## A crystal with a chosen formation energy among crystals that contain tantalum

The task is to find which of 13 crystals that contain tantalum has a formation energy of −0.47 eV/atom, within 0.04 eV/atom. The formation energy is calculated for one candidate at a time, with MACE-MPA-0 in MACE 0.3.16. Each candidate already has a calculated mean nearest-neighbour distance. The values are as follows.

| candidate | mean nearest-neighbour distance (Å) |
|---|---|
| Ta2Co3Ag (R-3m) | 2.57 |
| TaNb2CN2 (P3m1) | 2.24 |
| HfTaWC (P-6m2) | 2.37 |
| Zr2Ta5C7 (C2/m) | 2.24 |
| TaWGe4 (P4/mmm) | 2.74 |
| Ta12AlAgPt2 (P2/m) | 2.65 |
| Zr2TiTaSi8 (Cm) | 2.53 |
| LaTaCoAu (Amm2) | 2.64 |
| Ta3NbC4 (P-6m2) | 2.13 |
| Ta2NbSiC2 (P-3m1) | 2.28 |
| Ta2Cd2O7 (Fd-3m) | 2.07 |
| Ta3Nb5N8 (P-6m2) | 2.22 |
| Ta2V2CN3 (C2/m) | 2.06 |

Earlier results cover crystals that contain tantalum. In them, a higher formation energy usually accompanies a larger mean nearest-neighbour distance. That trend guides which candidate comes next.

The first candidate is LaTaCoAu. Its formation energy comes out at −0.04 eV/atom. Too high. The next pick is Ta2Co3Ag, whose mean nearest-neighbour distance is smaller, at 2.57 Å. The result is 0.15 eV/atom. For Ta2Co3Ag, the value went the wrong way. The rule of thumb failed here. The mean nearest-neighbour distance alone does not decide. The search continues. Since the value is too high, a candidate with a smaller mean nearest-neighbour distance is chosen next. This is HfTaWC, whose mean nearest-neighbour distance is 2.37 Å, and its result is −0.25 eV/atom. The result is above the target. So a crystal with a smaller mean nearest-neighbour distance comes next: Ta2NbSiC2, at 2.28 Å. It yields −0.45 eV/atom. That is the crystal looked for. No further candidates are needed.